To find the thickness of a film with (110) faces giving ScZnAlPd (F-43m) a density of states near the Fermi level of 0.538 states/eV per atom (tolerance 0.006 states/eV per atom), a series of LDA calculations was run in SIESTA. All calculations used geometries relaxed beforehand with PBE. Runs are limited to 4.5, 6.8, 9 and 11.3 Å.

The search starts at 9 Å, with a result of 0.622 states/eV per atom.

The value lies above the target. To fix the direction, a further run at 11.3 Å is made. It gives 0.536 states/eV per atom.

The result is within the tolerance, so no further runs are needed. Total: two runs.